## Matching a required band gap of AlB7N8 (Fmm2) through the pressure

I wanted to know at which pressure the band gap of AlB7N8 (Fmm2) would come to 3.589 eV, within 0.005 eV. This was worked out with PBE+D3(BJ) calculations in CP2K 2026.2. The crystal structures used here had been relaxed beforehand with r2SCAN+D3(BJ). Because runs were possible at 0, 0.5, 1 and 2 GPa only, the search was restricted to this set of settings.

At 0 GPa, the first calculation gave 3.619 eV. The value from the first run was too high, and that run had been made at one end of the range of settings. This left only settings on one side, and of these 0.5 GPa was run next, giving 3.590 eV. The result was within the tolerance, and the search ended here after two runs.